Search over share of Ta replaced by Nb for the target maximum zone-centre vibration frequency of TaAsO5 (Pnma)

Runs with SevenNet-0+D3(BJ) in SevenNet 0.13.0 determine at which share of Ta replaced by Nb the maximum zone-centre vibration frequency of TaAsO5 (Pnma) equals 1048.53 cm⁻¹, within 2.00 cm⁻¹. Only the settings 25, 50, 75 and 100 % are available for runs.

We start at 75 % and obtain 1040.59 cm⁻¹. To find the direction after a result below the target, we run at 50 % and obtain 1048.19 cm⁻¹. This lies within the tolerance of the target, so the search ends here.